**Adjusting the biaxial strain in the (001) plane to obtain a chosen mean nearest-neighbour distance for AlCuAgPt (Pmmm)**

To find out at which biaxial strain in the (001) plane the mean nearest-neighbour distance of AlCuAgPt (Pmmm) equals 2.604 Å to within 0.004 Å, a series of LDA calculations was run in SIESTA. Only the settings -1.6, -0.8, 0, +0.8 and +1.6 % were available for the runs.

The search begins at −0.8 %, where the result is 2.595 Å.

It is known that stretching a crystal usually moves its atoms apart. As the current value was too low, this pointed towards +0.8 %, and that run returned 2.637 Å.

With the target between the results for −0.8 % and +0.8 %, the setting 0 %, which lies between these two, was tried next and gives 2.616 Å.

Neither −0.8 % nor 0 % meets the tolerance, although the target of 2.604 Å lies between their results and the two settings are neighbours. The closest result is 2.595 Å, from −0.8 %. Drawing a straight line between both results gives about −0.46 % for the target.